## The pressure at which CsYTi2O6 (P4/mmm) reaches a given change in volume per atom

Target: a change in volume per atom of -5.3 % for CsYTi2O6 (P4/mmm), within 0.2 %. Variable: pressure. Method: PBE in Quantum ESPRESSO. Runs can be made only at 2.5, 5, 7.5 and 10 GPa. Settings in between cannot be run.

The first run is at 7.5 GPa. It gives -4.0 %. The result exceeds the target. To find the direction, a second run is made at 2.5 GPa. Result: -1.4 %. A straight line through the last two runs reaches the target at about 10.0 GPa. The nearest available setting is 10 GPa. It gives -5.2 %. The run at 10 GPa gives -5.2 %. This meets the target of -5.3 %. The search took three runs.

For reference, all runs are shown below in order of execution.

```
pressure (GPa)  change in volume (%)
7.5                             -4.0
2.5                             -1.4
10                              -5.2
```